## Finding a target bulk modulus among crystals of three elements

Finding which of the 11 crystals of three elements has a bulk modulus of 159 GPa, within 7 GPa, meant calculating the candidates one after the other, which I did with PET-OMAD-S in UPET 0.3.1.

From earlier calculations, the volume per atom of each candidate is already known, as the table below shows.

| candidate | volume per atom (Å³) |
|---|---|
| Si2GeSn3 (I-4m2) | 27.2 |
| HfAlCu2 (Heusler) | 14.5 |
| NaLiS (P4/nmm) | 17.2 |
| Sc2AlN3 (I4/mmm) | 10.3 |
| ZnHgS2 (P3m1) | 22.1 |
| Sc2AlGa (P4/mmm) | 18.4 |
| NbBiO4 (Cmmm) | 14.1 |
| InCuAu2 (P-6m2) | 17.0 |
| Al4As3P (R3m) | 22.3 |
| ZnRu2Si (P4/mmm) | 12.7 |
| Rb2SnI6 (Fm-3m) | 41.7 |

Among crystals of three elements, a larger volume per atom has mostly gone with a lower bulk modulus in earlier results, which helped decide which candidate to try.

I started with ZnRu2Si, whose bulk modulus came out at 212 GPa. That is too high, so next I took a crystal with a larger volume per atom: Sc2AlGa, whose volume per atom is 18.4 Å³. It gave 78 GPa. A straight line through the last two results puts the target at a volume per atom of about 15.0 Å³. Of the crystals left, HfAlCu2 comes nearest, at 14.5 Å³, and it gave 133 GPa. From a straight line through the last two results I estimated a volume per atom of about 12.7 Å³, and NbBiO4, at 14.1 Å³, was the closest one still untried. Its result was 154 GPa. That makes this crystal the one being looked for, and the search stops here.